At which isotropic strain does the volume per atom of InP (zinc blende) come to 25.9 Å³, within 0.2 Å³? We settle this by calculations with r2SCAN in the unnamed plane-wave code. Calculations are available only at the following settings: -4.11, -2.32, 0 and +0.69 %.

At -2.32 %, the first run gives 24.0 Å³. The value so far is too low. Since a stretched lattice has more volume per atom, the next setting to try is +0.69 %, which gives 26.3 Å³. A straight line through the last two runs reaches the target at about +0.17 %. The nearest available setting is 0 %, which gives 25.8 Å³. With that, the target is met within the tolerance, and the search ends.